On finding a specified Debye temperature among crystals that contain potassium

This section searches 15 crystals that contain potassium for a Debye temperature of 141.8 K within 8.0 K, calculating one candidate at a time with PBEsol in VASP.

Known values of the mean atomic mass for the candidates are as follows.

\begin{tabular}{lrr}
\hline
candidate & structure & mean atomic mass (u) \\
\hline
K2PtH6 & Fm-3m & 31.0 \\
K3NaH4 & Pm-3m & 18.0 \\
K3NaSe2O6 & P-3 & 32.9 \\
K3As & P6\_3/mmc & 48.1 \\
K4Br3Cl & Pm-3m & 53.9 \\
K2Li2SeS & Imma & 33.9 \\
KLiTa2O6 & R3 & 50.4 \\
K4PdPt & R-3m & 76.3 \\
K4Li4TeS3 & I4mm & 34.0 \\
KLaS2 & R-3m & 60.5 \\
KAgO2 & P2\_1/c & 44.7 \\
KNaTa2O6 & Amm2 & 52.0 \\
CsKIBr & P4mm & 94.7 \\
K2Te & antifluorite & 68.6 \\
KSnPBr2 & P-6m2 & 69.7 \\
\hline
\end{tabular}

Earlier results for crystals that contain potassium show that those with a higher mean atomic mass mostly have a lower Debye temperature. This guides the choice of the next candidate.

KAgO2 is calculated first and gives 320.6 K.

Too high a result calls for a higher mean atomic mass. The candidate KSnPBr2, at 69.7 u, gives 157.7 K.

The value lies above the target. Choosing a higher mean atomic mass, the next candidate is K4PdPt at 76.3 u, giving 141.4 K.

This crystal is therefore the one sought, and the search ends.